Runs with r2SCAN in VASP 6.6.1 are used to determine the share of As replaced by P at which ScAs (rock salt) has a mean nearest-neighbour distance of 2.7401 Å, within 0.0040 Å. Runs can be carried out at 0, 25, 50, 75 and 100 %, and nowhere in between.

The first run, at 50 %, gives 2.7023 Å. Too low, but with only one point the direction is unclear. A second run at 0 % gives 2.7410 Å. With 2.7410 Å at 0 %, the target of 2.7401 Å is reached. In total, two runs were made. By interpolation, a value of exactly 2.7401 Å corresponds to about 1.2 %.